# Minimum direct gap across crystals of space group R-3m and the search for a target value

We want to find, among 11 crystals of space group R-3m, one with a minimum direct gap of 5.8 eV, give or take 0.3 eV. I calculate the minimum direct gap with HSE06 in VASP for one candidate after the other. These values were computed on structures that had already been relaxed with PBE+D3(BJ).

For every candidate the mean atomic mass is already available, as shown in the following table.

| candidate | mean atomic mass (u) |
|---|---|
| As2Se3 | 77 |
| Sc2Te3 | 95 |
| HfNCl | 76 |
| CdBr2 | 91 |
| CaCl2 | 37 |
| Bi2Te2S | 141 |
| ZnCl2 | 45 |
| Bi2Se2S | 122 |
| MgCl2 | 32 |
| ZrNCl | 47 |
| LiLaBr4 | 78 |

What helps here is that, for crystals of space group R-3m, earlier results show a higher mean atomic mass mostly going with a smaller minimum direct gap. I picked candidates on that basis.

The first calculation, for MgCl2, gave 7.0 eV. That is too high, so the next candidate has a higher mean atomic mass: ZrNCl, with 47 u. It gave 3.3 eV. The linear estimate from the last two results is a mean atomic mass of about 37 u. The remaining candidate nearest to that is CaCl2, at 37 u, and it gave 6.9 eV. A straight line through the last two results puts the target at a mean atomic mass of about 40 u. Of the candidates left, ZnCl2 comes nearest, at 45 u, and it gave 5.9 eV. That matches the target of 5.8 eV within the tolerance, so this is the crystal I was looking for. It took four runs to find it.